At which biaxial strain in the (100) plane does the density of Zr3TiO8 (C222) reach 4.702 g/cm³, within 0.004 g/cm³? We answer this with calculations using PBEsol in Quantum ESPRESSO. Settings in between cannot be run. The allowed settings are -2.25, -1.5, -0.75 and 0 %.

The first run is at 0 %. It gives 4.618 g/cm³. The last result was too low. The next step follows from the fact that stretching a crystal usually lowers its density. We therefore try -1.5 %. The run gives 4.673 g/cm³. By a straight line through the last two points, the target lies at about -2.29 %. We run at -2.25 %, the nearest setting. This gives 4.702 g/cm³. The value lies within the tolerance. We stop after three runs.